At which strain along [110] under uniaxial stress does Ba2ZrTiO6 (P4/mmm) have a volume per atom of 13.783 Å³, to within 0.010 Å³? Calculations with r2SCAN in VASP 6.6.1 are used to answer this. The available settings are -1.6, -0.8, 0, +0.8 and +1.6 %, and runs at settings in between are not possible.

At -0.8 %, the first result is 13.810 Å³. Our value at this stage is too high, and stretching a crystal usually gives it more volume. The next setting is therefore -1.6 %, with a result of 13.753 Å³. Neither -1.6 % nor -0.8 % is close enough, although these neighbouring settings give results on either side of 13.783 Å³. Of the two, -0.8 % is closer, at 13.810 Å³. A linear estimate between them reaches the target at roughly -1.18 %.